# Finding a crystal with a given band gap among crystals of space group P6_3/mmc

To find which of 12 crystals of space group P6_3/mmc reaches a band gap of 3.26 eV within 0.10 eV, candidates are calculated in turn with HSE06 in PySCF 2.15.1. The calculations start from structures that had previously been relaxed with PBEsol.

The mean atomic mass of each candidate is known beforehand and appears in the table below.

| candidate | mean atomic mass (u) |
|---|---|
| KZnAs | 59.8 |
| YAgO2 | 57.2 |
| Cs2S | 99.3 |
| YCuO2 | 46.1 |
| YAuO2 | 79.5 |
| ScN | 29.5 |
| KZnP | 45.2 |
| K2S | 36.8 |
| KZnSb | 75.4 |
| BaAgBi | 151.4 |
| BaAuBi | 181.1 |
| CsHgSb | 151.8 |

Previous work on crystals of space group P6_3/mmc indicates that a higher mean atomic mass usually accompanies a smaller band gap. This relation helps decide which candidate to try next. The first candidate is Cs2S, and its band gap comes out as 3.05 eV. To raise the value toward the target, we move to a lower mean atomic mass with YAuO2, whose mean atomic mass is 79.5 u. Its result is 3.29 eV. This is the crystal the search was looking for, so no further candidates need to be checked.